For Ca2PI (R-3m), an effective hole mass of 0.640 mₑ is wanted, with a tolerance of 0.005 mₑ. The share of P replaced by As is changed from run to run, and the effective hole mass is calculated each time with PBEsol in Quantum ESPRESSO. Runs are restricted to a fixed set of settings, namely 0, 33.3, 66.7 and 100 %.

To begin with, a calculation is made at 66.7 %. It gives 0.582 mₑ. The result is too low, but with only one run it is not known which way the setting should be changed. A second run is therefore made at 100 %, and 0.547 mₑ is obtained. A straight line through the last two runs reaches the target at about 12 %. The nearest setting available is 0 %, where 0.641 mₑ is obtained. The required accuracy has been reached, and the search is finished with three runs.